# Screening films with (111) faces for a specified work function

Which of 12 films with (111) faces has a work function of 4.5 eV, within 0.1 eV? The work function is calculated with r2SCAN in VASP, one candidate at a time.

Earlier calculations provide the mean nearest-neighbour distance listed below for each candidate.

```
candidate      crystal structure    film  mean nearest-neighbour distance (Å)
YIn3(111)             Cu3Au type  10.5 Å                               3.2001
InAg3(111)            Cu3Au type   9.6 Å                               2.9341
Ga2Au(111)          antifluorite   7.0 Å                               2.6128
Au(111)                      fcc   9.5 Å                               2.9037
TiAl3(111)            Cu3Au type  11.4 Å                               2.7314
Rb2SbCl6(111)              Fm-3m   5.8 Å                               2.7175
FeCo3(111)            Cu3Au type   8.0 Å                               2.4677
Ni3Sn(111)            Cu3Au type   4.2 Å                               2.4701
Ru2P(111)           antifluorite   9.5 Å                               2.3691
Th3Y(111)             Cu3Au type  11.5 Å                               3.4658
IrSi2(111)              fluorite   9.8 Å                               2.4257
Cu3Pt(111)            Cu3Au type   8.5 Å                               2.5744
```

For films with (111) faces, earlier results link a larger mean nearest-neighbour distance to a smaller work function in most cases. The choice follows this rule.

YIn3(111) is calculated first and gives 4.0 eV. The value lies below the target, so Au(111) is chosen for its smaller mean nearest-neighbour distance, 2.9037 Å. It yields 5.1 eV. The last two results, joined by a straight line, suggest a mean nearest-neighbour distance of about 3.0654 Å. The nearest candidate still available is InAg3(111) at 2.9341 Å. It gives 4.4 eV. That is close enough to the target, and this crystal is the one looked for.